Identifying crystals of two elements with a target density

Which of 9 crystals of two elements has a density of 4.863 g/cm³, within 0.200 g/cm³? To answer this, the density is calculated candidate by candidate at the TPSS level using VASP 6.6.1. Known values of the mean atomic mass for all candidates are summarised as follows.

```json
[
  {"candidate": "FeNi3", "structure": "Cu3Au type", "mean atomic mass (u)": 58},
  {"candidate": "Al3Ag", "structure": "Cu3Au type", "mean atomic mass (u)": 47},
  {"candidate": "BN", "structure": "wurtzite", "mean atomic mass (u)": 12},
  {"candidate": "LiAg", "structure": "CsCl type", "mean atomic mass (u)": 57},
  {"candidate": "AlNi", "structure": "CsCl type", "mean atomic mass (u)": 43},
  {"candidate": "VSi2", "structure": "P6_422", "mean atomic mass (u)": 36},
  {"candidate": "Si6Sn5", "structure": "C2/c", "mean atomic mass (u)": 69},
  {"candidate": "KH", "structure": "rock salt", "mean atomic mass (u)": 20},
  {"candidate": "AuPd", "structure": "P-3m1", "mean atomic mass (u)": 152}
]
```

Earlier results for crystals of two elements indicate that those with a higher mean atomic mass mostly also have a higher density, and this trend guides the choice of candidates. AuPd is calculated first and gives 15.504 g/cm³. Since the result lies above the target, the next candidate should have a lower mean atomic mass. The choice is Al3Ag (47 u), giving 4.736 g/cm³. This crystal thus satisfies the target, and the search ends after two runs in total.